A search was made for the number of layers at which the electron affinity of PtS2 (CdI2 type) equals 5.118 eV to within 0.020 eV, using LDA as implemented in VASP 6.6.1. The atomic positions and cell shapes had been optimized beforehand with PBE+D3(BJ). Calculations are available only at 1, 2, 3 and 4 layers, so the search is confined to these settings.

A first run at 1 layer produces 4.809 eV.

With the first run placed at one end of the range of settings and its result too low, the remaining candidates all lay on one side, and the following run, at 3 layers, gave 5.109 eV. This is close enough to the target of 5.118 eV, and the search ended after two runs.